# Tuning the Fermi velocity of ZrTiN2 (P4/mmm) through the pressure

We searched for the pressure that gave ZrTiN2 (P4/mmm) a Fermi velocity of 7.514 ×10⁵ m/s, within 0.008 ×10⁵ m/s. The calculations used PBEsol in Elk. The answer had to come from runs at 0, 1.5, 3 and 6 GPa. Those were the only settings allowed.

At 1.5 GPa, the first run gave 7.393 ×10⁵ m/s. The value lay below the target. One run could not tell us which way to move. At 0 GPa, we got 7.350 ×10⁵ m/s. From the last two runs, a straight line gave about 5.7 GPa. We took 6 GPa, the closest available. It gave 7.518 ×10⁵ m/s. This lay within the tolerance of the target, so we stopped.